### Finding the strain along [0001] under uniaxial stress that gives Mg2ZnO3 (P-3m1) a chosen mean nearest-neighbour distance

The aim is to find the strain along [0001] under uniaxial stress that gives Mg2ZnO3 (P-3m1) a mean nearest-neighbour distance of 2.1318 Å, to within 0.0006 Å. Runs with PBE in VASP settle the question. Runs are available only at the following settings: -1, 0, +1 and +2 %.

Starting at 0 %, the calculation gives 2.1277 Å.

The value so far is too low. Since stretching a crystal usually moves its atoms apart, the next setting to try is +2 %, and it gives 2.1363 Å.

From a straight line through the two latest results, the target should be reached at roughly +1.0 %. At +1 %, the nearest setting available, the result is 2.1319 Å.

That falls within the tolerance, which completes the search in three runs.